The question was which of 9 crystals of space group I4/mmm came to a formation energy of −0.56 eV/atom, within 0.06 eV/atom. Candidates were calculated one after the other with MACE-MPA-0 in MACE.

For each candidate the mean nearest-neighbour distance had been calculated before. The table gives these values.

| candidate | mean nearest-neighbour distance (Å) |
|---|---|
| Zr2HfN3 | 2.259 |
| WGe2 | 2.701 |
| NiPdSn | 2.676 |
| Co2Ni3Si10 | 2.328 |
| KNaLa2Sn4O12 | 2.201 |
| Hf2Ti2VN5 | 2.080 |
| GaNi7P2 | 2.301 |
| CaNi2Ge2 | 2.524 |
| ZrAl3 | 2.827 |

Guide for the choice: in earlier results for crystals of space group I4/mmm, those with a larger mean nearest-neighbour distance mostly also had a higher formation energy.

1. Run 1 was on Zr2HfN3. The formation energy came to −1.77 eV/atom.
2. To bring the value up toward the target, a larger mean nearest-neighbour distance was tried: NiPdSn, at 2.676 Å, which gave −0.30 eV/atom.
3. Linear estimate from the last two results: target at a mean nearest-neighbour distance of about 2.602 Å. Closest remaining candidate was CaNi2Ge2 (2.524 Å). Result: −0.55 eV/atom.

Its result lay within the tolerance, so this was the crystal looked for. The search ended after three runs.